The aim is a film height of 12.557 Å for InGe2SbS5 (single layer), within 0.030 Å, and the setting to vary is the biaxial strain in its plane. Each run is a MACE-MPA-0 calculation in MACE. Keep in mind that the only settings I am able to compute are 0, +1.2, +2.4 and +3.6 %.

The first run, at +3.6 %, gives 12.036 Å. Since the first run sat at the edge of the range and fell short, I can only move in one direction. I take +1.2 % and obtain 12.398 Å. A straight line through the last two runs reaches the target at about +0.1 %. The nearest setting available is 0 %, which gives 12.577 Å. This is near enough to 12.557 Å, and the search is finished.